## Tuning the Debye temperature of ZrN (rock salt) by pressure

At which pressure does the Debye temperature of ZrN (rock salt) reach 630.74 K, within 1.00 K? Calculations with PET-OMAD-S in UPET 0.3.1 answer this. Calculations can be done at 0, 2.5, 5 and 10 GPa and at no other setting.

The first run, at 0 GPa, gives 618.68 K.

A value that is too low at the outermost setting leaves a single direction open. The search therefore continues with 2.5 GPa and obtains 630.06 K.

With this value the target of 630.74 K is met, and no further run is needed.